The aim was to find the strain along [0001] under uniaxial stress at which YSc (WC type) has a Fermi velocity of 2.48 ×10⁵ m/s, to within 0.01 ×10⁵ m/s, using PBE calculations in ABINIT. The geometries used here come from earlier relaxations with PBEsol. The available runs are restricted to -0.75, 0, +0.75 and +1.5 %, and intermediate settings were not computed.

A first calculation at +0.75 % yields 2.54 ×10⁵ m/s. Since the value is too high and one run cannot tell which way to go, we checked +1.5 % as well and found 2.48 ×10⁵ m/s. This is within the tolerance, which ends the search after two runs.